Calculations with PBEsol+D3 in GPAW were used to find the pressure giving Ga4As3P (Pm) a lattice parameter c of 6.798 Å, within 0.003 Å. Runs were possible only at the following settings: 0, 0.5, 1, 1.5 and 2 GPa.

The first run, at 0 GPa, gave 6.839 Å. So far the value had been too high. It is known that pressure usually shortens the lattice parameters. On that basis 1 GPa was chosen next, and it gave 6.810 Å. From the last two runs, a linear estimate pointed to about 1.41 GPa. At 1.5 GPa, the nearest setting available, the result was 6.796 Å. That met the target of 6.798 Å within the tolerance, so the search stopped.

The table below records every run in the order in which it was carried out.

| pressure (GPa) | c (Å) |
|---|---|
| 0 | 6.839 |
| 1 | 6.810 |
| 1.5 | 6.796 |